Here, PBE calculations in VASP 6.6.1 locate the pressure that gives NaAu2Br2Cl (P3m1) a maximum zone-centre phonon frequency without LO shift of 168.7 cm⁻¹ to within 0.8 cm⁻¹. Only the settings 0, 0.5, 1 and 2 GPa are available for this search.

At 0 GPa, the first calculation gives 151.8 cm⁻¹. The first result, from a setting at the end of the range, lies below the target. The remaining settings all lie on one side, and the search picks 1 GPa from them. This run returns 157.5 cm⁻¹. The value moved toward the target without reaching it. A run further on, at 2 GPa, gives 168.1 cm⁻¹. With this result inside the tolerance, the search concludes after three runs.